Protocol: the strain along [001] under uniaxial stress needed for a target c-axis phonon-limited resistivity at 300 K of HfC (rock salt)

At which strain along [001] under uniaxial stress does the c-axis phonon-limited resistivity at 300 K of HfC (rock salt) come to 16.16 μΩ cm, within 0.40 μΩ cm? I settle this with PBEsol calculations in the unnamed code. The protocol allows runs at -3, -1.5, +1.5 and +3 % and at no other settings.

My first calculation is at −1.5 %, with a result of 12.47 μΩ cm.

The value is too low, but I do not yet know the direction. At +1.5 %, I obtain 14.93 μΩ cm.

A straight line through the last two runs reaches the target at about +3.0 %. The nearest available setting is +3 %, which gives 17.13 μΩ cm.

No available setting meets the tolerance. The target of 16.16 μΩ cm lies between the results for +1.5 % and +3 %, which are neighbouring settings, but neither result is close enough. The closer of the two is +3 %, at 17.13 μΩ cm. A straight line between the two results reaches 16.16 μΩ cm at about +2.3 %.

Below, the runs described in this protocol are given in the order in which I made them.

| strain (%) | c-axis phonon-limited resistivity at 300 K (μΩ cm) |
|---|---|
| −1.5 | 12.47 |
| 1.5 | 14.93 |
| 3 | 17.13 |